This memo describes a search for the thickness of a film with (001) faces at which Ni (fcc) has a mean nearest-neighbour distance of 2.421 Å, within 0.001 Å. Each run is a calculation with r2SCAN in the unnamed code. Runs are possible at 5.3, 10.6, 15.8 and 21.1 Å and at no other setting.

Starting at 15.8 Å, the calculation gives 2.437 Å. This is too high, and one run alone does not show which way to go, so a second run is made at 21.1 Å. It gives 2.442 Å. The direction was wrong. A run on the other side, at 10.6 Å, gives 2.427 Å. The direction was right, but the step was not large enough. A run further on, at 5.3 Å, gives 2.421 Å. The value falls within the tolerance of the target, which completes the search in four runs.